Goal: the biaxial strain in the (001) plane at which the mean nearest-neighbour distance of Ga3InO6 (Cm) reaches 1.929 Å, within 0.001 Å. Calculations use PBE in VASP 6.6.1. The choice is limited to 0, +1.5, +3 and +4.5 %. Runs at other settings are not possible.

First setting 0 %. The value comes out as 1.910 Å. Stretching a crystal usually moves its atoms apart. The value so far is too low. So +3 % is tried next. It gives 1.922 Å. By a straight line through the last two results, the target lies near +4.8 %. +4.5 % is the closest setting available. It yields 1.929 Å. The target was 1.929 Å. This result is within the tolerance. No further runs are needed.